# Finding the strain along [001] under uniaxial stress that gives Sc2O3 (C2/m) its desired volume per atom

The aim here is to find the strain along [001] under uniaxial stress at which Sc2O3 (C2/m) attains a volume per atom of 11.653 Å³, to within 0.010 Å³. The answer comes from calculations with PBEsol, run in VASP. Calculations are available only at the following settings: -3.6, -2.4, -1.2 and 0 %.

An initial run is made at 0 %, and it gives 11.923 Å³.

It is well established that stretching a crystal usually gives it more volume. As the current result was too high, the setting -2.4 % was the sensible next choice, and it returned 11.760 Å³.

A straight line through the last two runs reaches the target at about -4.0 %. The nearest available setting is -3.6 %, which gives 11.658 Å³.

The value is acceptably close to 11.653 Å³, and no further runs are required.